Step by step: setting the minimum optical phonon frequency of GaInN2 (P-4m2) with the shear strain between [110] and [001]

At which shear strain between [110] and [001] does the minimum optical phonon frequency of GaInN2 (P-4m2) reach 96.94 cm⁻¹? We allow a tolerance of 0.90 cm⁻¹ and find the answer with PBE calculations in CP2K. Only the following settings are open to us for calculations: 0, +1.8, +3.6 and +5.4 %. Any answer must come from one of these.

As a starting point we choose 0 %, and the calculation gives 83.21 cm⁻¹.

A value that is too low at an extreme setting narrows the search a good deal: only the settings on one side are left. Following this, we move on to +3.6 %. The calculation gives 96.62 cm⁻¹. This run, at +3.6 %, gives 96.62 cm⁻¹ and so meets the target. We are done after two runs.